LiF (rock salt) and its volume per atom: a scan of share of Li replaced by Ag

To find the share of Li replaced by Ag giving LiF (rock salt) a volume per atom of 8.0 Å³ (tolerance 0.3 Å³), a series of PBEsol calculations was carried out in VASP. Calculations are available only at 0, 25, 50 and 100 %.

The search begins at 100 %, which gives 14.5 Å³. With the first result too high at an end of the range, only one side of the settings was left to try. Setting 50 % came next and yielded 12.9 Å³.

Continuing in the same direction, the next run at 0 % gives 8.0 Å³. This lies within the tolerance, so the search ends here.